The goal is an effective hole mass of 0.513 mₑ, with a tolerance of 0.070 mₑ, among 15 crystals that contain gallium. We work through them one by one with PBEsol calculations in ABINIT 10.8.3.

So before starting, here is the minimum direct gap of each candidate, as found in earlier calculations.

| candidate | structure | minimum direct gap (eV) |
|---|---|---|
| Ga8SbAs6P | Pmm2 | 0.30 |
| Ga2BP3 | P3m1 | 0.87 |
| Al2GaInO6 | P-3m1 | 2.77 |
| AlGa3O6 | R3 | 3.55 |
| Ga2S3 | R-3c | 0.76 |
| GaIn3P4 | Pmm2 | 0.71 |
| GaInP2 | R3m | 0.64 |
| GaInP2 | Pmn2_1 | 0.98 |
| AlGaO3 | R3 | 4.01 |
| AlGaIn2O6 | P-6m2 | 2.12 |
| GaAlAs2 | I-42d | 1.17 |
| ScGa2InO6 | P-3m1 | 2.30 |
| Ga4SeS3 | Pm | 1.93 |
| Ga4InP5 | I-4 | 1.50 |
| AlGa5As2P4 | Cm | 1.31 |

For crystals that contain gallium, the minimum direct gap and the effective hole mass have mostly risen together in earlier results: a larger minimum direct gap, a larger effective hole mass. That tells us where to look next.

The first candidate is ScGa2InO6, which gives 2.147 mₑ. Too high. We go to a smaller minimum direct gap and take Ga8SbAs6P, whose minimum direct gap is 0.30 eV. That gives 0.060 mₑ. Fitting a straight line through the last two results gives a minimum direct gap near 0.73 eV. We pick GaIn3P4, at 0.71 eV, the nearest one left, and get 0.136 mₑ. Too low. We go to a larger minimum direct gap and take AlGa5As2P4, whose minimum direct gap is 1.31 eV. That gives 0.190 mₑ. The value is below the target, so we move to Ga4SeS3, with its larger minimum direct gap of 1.93 eV. It gives 0.550 mₑ. That meets the target of 0.513 mₑ within the tolerance, so this crystal is the answer. The search took five runs.